To find which of 8 crystals that contain magnesium has a volume per atom of 12.9 Å³ within 0.5 Å³, I calculated the candidates one by one using the unnamed plane-wave code at the PBE+D4 level.

The following table gives the known mean atomic mass for every candidate.

| candidate | structure | mean atomic mass (u) |
|---|---|---|
| MgB2 | P6/mmm | 15 |
| MgS | rock salt | 28 |
| MgS | zinc blende | 28 |
| MgSe | rock salt | 52 |
| KMgF3 | cubic perovskite | 24 |
| MgC2 | P4_2/mnm | 16 |
| MgO | rock salt | 20 |
| MgSe | zinc blende | 52 |

Among crystals that contain magnesium, a higher mean atomic mass has mostly gone with a larger volume per atom in earlier results. This guided the choice of candidates. A first calculation for MgS (zinc blende) gave 22.4 Å³. With the result too high, a lower mean atomic mass was called for, and MgB2 (15 u) came next, giving 9.3 Å³. A straight line through the last two results put the target at a mean atomic mass of about 19 u. Of the remaining candidates, MgO came nearest (20 u) and gave 9.4 Å³. This is too low, so I turned to a crystal with a higher mean atomic mass: KMgF3, whose mean atomic mass is 24 u. It gave 13.1 Å³. The calculation for KMgF3 gave 13.1 Å³, which meets the target of 12.9 Å³.